My aim was to find a crystal among 14 crystals that contain carbon with an effective hole mass of 0.144 mₑ, allowing a deviation of 0.020 mₑ. Each candidate was calculated separately with TPSS in VASP 6.6.1.

The following table shows the band gap of the candidates, as known from earlier calculations.

| candidate | band gap (eV) |
|---|---|
| SiC (R3m) | 1.92 |
| SrCN2 (R-3m) | 3.60 |
| GeC7 (Cm) | 1.34 |
| SiSn3C4 (P-43m) | 1.51 |
| ZrSiC2 (P3m1) | 0.87 |
| GeC (wurtzite) | 2.36 |
| Ge3C5 (Cm) | 0.76 |
| HfSiC2 (P3m1) | 1.18 |
| SnC (R3m) | 0.57 |
| GeC (R3m) | 1.89 |
| TiSiC2 (P3m1) | 0.99 |
| MgCO3 (R-3c) | 5.23 |
| HfSi2C3 (P6_3mc) | 0.89 |
| TiSi2C3 (P6_3mc) | 1.08 |

Among crystals that contain carbon, a larger band gap mostly goes with a larger effective hole mass, according to earlier results. This helped me decide which candidate to try. My first calculation was for SiC, with a result of 0.611 mₑ. To bring the result down, I went to HfSiC2, which has a smaller band gap (1.18 eV). Its result was 0.900 mₑ. The result for HfSiC2 moved away from the target, against the rule of thumb, so the band gap is clearly not all that matters. I continued the search anyway. Because the result was too high, I looked for a smaller band gap and chose SnC at 0.57 eV. I got 0.144 mₑ. That meets the target of 0.144 mₑ within the tolerance, so this is the crystal I wanted, found after three runs.